The question considered is which biaxial strain in the (0001) plane brings the density of CuRhO2 (R-3m) to 6.687 g/cm³, with a tolerance of 0.020 g/cm³. It is answered by PBE calculations in CP2K 2026.2. Results exist for the settings 0, +1.2, +2.4 and +3.6 % only. Intermediate settings were not computed.

At 0 %, the initial calculation yields 6.750 g/cm³. As stretching a crystal usually lowers its density, and the value obtained so far was too high, the search continued with +1.2 %. The result was 6.649 g/cm³. The closest result, 6.649 g/cm³, was obtained with +1.2 %, but it is not within the tolerance. Neither is the result of the neighbouring setting. The two settings, 0 % and +1.2 %, give values on either side of 6.687 g/cm³, and a linear estimate places the target at approximately +0.7 %.